### Finding a given longitudinal speed of sound among crystals that contain fluorine

The aim is to identify, among 12 crystals that contain fluorine, a crystal with a longitudinal speed of sound of 8.730 km/s within 0.090 km/s, calculating the longitudinal speed of sound of one candidate after another with PET-MAD-S 1.6+D3(BJ) in UPET.

Values of the volume per atom from earlier calculations are available for all candidates and are shown below.

| candidate | structure | volume per atom (Å³) |
|---|---|---|
| CaPbF4 | R-3m | 15.30 |
| LiBiF4 | R-3m | 13.41 |
| BaSr3F8 | Pm-3m | 16.92 |
| Li2LuYF8 | I-4 | 11.52 |
| ScNbF8 | Amm2 | 11.76 |
| Al4N3F3 | C2 | 9.59 |
| CsYF4 | R-3m | 18.16 |
| NbGaF8 | Cmmm | 12.34 |
| Ca2NF | P-3m1 | 15.31 |
| BaZnPF | P4/nmm | 19.94 |
| Sc2In2As3F3 | C2 | 21.59 |
| BaLiTeF | P4/nmm | 24.22 |

For crystals that contain fluorine, earlier calculations indicate that where the volume per atom is larger, the longitudinal speed of sound is mostly lower. This trend steers the search.

1. The first candidate is LiBiF4, with a calculated longitudinal speed of sound of 3.601 km/s.
2. As the result is too low, the search moves to a smaller volume per atom and takes Al4N3F3 (9.59 Å³), which comes out at 8.675 km/s.

With this the result falls inside the tolerance, which identifies the crystal that was looked for.